This entry seeks the biaxial strain in the (001) plane at which Cu3Ag2Se4 (P-43m) has an in-plane stress of -0.380 GPa. A deviation of 0.040 GPa is accepted. The runs use LDA in SIESTA. The permitted settings are -1.6, -0.8, +0.8 and +1.6 %. Runs at other settings are not possible.

Run one is at -0.8 %. It gives -0.262 GPa. The value so far is too high. It is known that more stretching needs more tensile stress. The next setting is chosen on the side this points to. That setting is -1.6 %. It gives -0.473 GPa. The results for -1.6 % and -0.8 % straddle -0.380 GPa. The two settings are neighbours, so no setting lies between them. Neither result is close enough. The closest setting is -1.6 %, with a value of -0.473 GPa. The target would be reached at about -1.25 % on a straight line.